**Finding the biaxial strain in the (001) plane at which TiO2 (I4_1/amd) reaches a given electronic permittivity**

We wish to determine the biaxial strain in the (001) plane for which TiO2 (I4_1/amd) has an electronic permittivity of 6.667, allowing a tolerance of 0.008. Each trial is a calculation with PBEsol, carried out in VASP. Calculations are available only at the following settings: -2, -1, 0, +1 and +2 %.

The first run, at 0 %, gives 6.716.

This is too high. With a single run the direction is not yet known, so a second run is made at +1 %. It gives 6.753.

A straight line through the last two runs reaches the target at about -1.3 %. The nearest available setting is -1 %, which gives 6.672.

The result is within the tolerance, so the target of 6.667 is met and no further runs are needed.